**Biaxial strain in the (001) plane as a handle on the band gap of HfSi2GeO8 (Imm2)**

The task is to find the biaxial strain in the (001) plane that brings the band gap of HfSi2GeO8 (Imm2) to 2.73 eV, within 0.01 eV, using PBEsol in VASP 6.6.1. The runs available to us cover -2, -1, 0, +1 and +2 %, and nothing in between.

Our first run is at 0 %, and it returns 2.77 eV.

Since the value is above the target and one run doesn't show the direction, we add a second run at +2 %, which gives 2.68 eV.

Drawing a straight line through these two points, the target falls at roughly +0.9 %. We go to +1 %, the closest setting we can use, and get 2.72 eV.

Here the result is inside the tolerance, and the search is done after three runs.